Finding a target formation energy among crystals of space group P2/m

We search 13 crystals of space group P2/m for one whose formation energy equals -0.232 eV/atom within 0.040 eV/atom. Each candidate requires a calculation with PBE+D3(BJ), carried out in GPAW. The volume per atom of each candidate is known from earlier calculations and is listed in the following table.

```
candidate,volume per atom (Å³)
TiPtSn2S8,20.20
NbInP2Br2,24.31
VBiS4,20.23
ZrTiAs2Br2,22.71
TaGaSe4,22.34
ZrSnAs2I2,29.56
VBiTe4,28.33
VBiSe4,23.13
ZrPtSe4,22.13
NbGaS4,19.41
ZrHfTiSnS8,21.02
Zr3VS8,20.35
VAlTe4,25.32
```

For crystals of space group P2/m, earlier results indicate that a larger volume per atom mostly goes with a higher formation energy, and the choice of candidates is guided by this.

For ZrTiAs2Br2, taken first, the result is -0.848 eV/atom. The value is below the target, which points to a larger volume per atom. Accordingly, VBiTe4 (volume per atom 28.33 Å³) is calculated and gives -0.145 eV/atom. Since the value lies above the target, VAlTe4 follows, with its smaller volume per atom of 25.32 Å³. It yields -0.241 eV/atom. Since this is within the tolerance, this crystal is the one that was looked for.